The aim is to find the share of Ni replaced by Pd at which FeNiB2 (Pmn2_1) has a lattice parameter a of 3.0102 Å to within 0.0030 Å. Each run is a MACE-MPA-0 calculation in MACE. Calculations are available only at 0, 25, 75 and 100 %.

Starting from 0 % gives 2.9566 Å. Too low a value from the first run, made at the outermost setting, leaves one side to search. Running 75 % next yields 3.0091 Å. This is within the tolerance, so the search ends after two runs.